## Selecting one of the crystals that contain gallium by its formation energy

Out of 11 crystals that contain gallium we seek one whose formation energy is −0.776 eV/atom to within 0.080 eV/atom, computing the formation energy for one candidate at a time with PBE in the unnamed code. Earlier calculations give the volume per atom for every candidate, as the following table shows.

| candidate | volume per atom (Å³) |
|---|---|
| Ga4In4AsP7 (Pm) | 23.89 |
| GaNiAgPd (Cm) | 14.79 |
| Al3Ga2Sb2N3 (R3m) | 17.21 |
| GaIn2Sb3 (Cm) | 34.26 |
| Pr3GaC (Pm-3m) | 24.42 |
| LuGa3O6 (Cm) | 12.73 |
| YAlGaN3 (P3m1) | 10.98 |
| YGa2N3 (Cmcm) | 11.82 |
| Al3GaIn2Sb6 (P3m1) | 32.16 |
| Li3Al2GaO6 (C2/m) | 8.58 |
| ZnGa2PbO6 (P-6m2) | 12.50 |

In earlier results for crystals that contain gallium, those with a larger volume per atom mostly also had a higher formation energy. This trend is used to decide which candidate to try next.

The first candidate is YGa2N3, with a formation energy of −0.437 eV/atom. Because the last result exceeds the target, Li3Al2GaO6 is taken next for its smaller volume per atom of 8.58 Å³. Its result is −2.445 eV/atom. A straight line through the last two results puts the target at a volume per atom of about 11.27 Å³. Of the remaining candidates, YAlGaN3 comes nearest (10.98 Å³), and it gives −0.761 eV/atom. With this the search is complete. This crystal meets the target of −0.776 eV/atom within the tolerance.